Calculations with PBE in VASP are used to find the biaxial strain in the (010) plane at which In2SiGeO7 (Cm) has a volume per atom of 12.969 Å³, to within 0.030 Å³. Calculations are available for -2.4, -1.2, 0, +1.2 and +2.4 % only.

The first calculation, at 0 %, results in 12.921 Å³. The result is too low, and stretching a crystal usually gives it more volume. The next setting is therefore +2.4 %, for which 13.196 Å³ is obtained. The target is enclosed by the runs at 0 % and +2.4 %. The setting +1.2 %, between them, is therefore tried, giving 13.057 Å³. No setting meets the target. The neighbouring settings 0 % and +1.2 % give results on either side of 12.969 Å³, but neither lies within the tolerance. The closer of the two is 0 %, with 12.921 Å³. Linear interpolation between them reaches the target at about +0.4 %.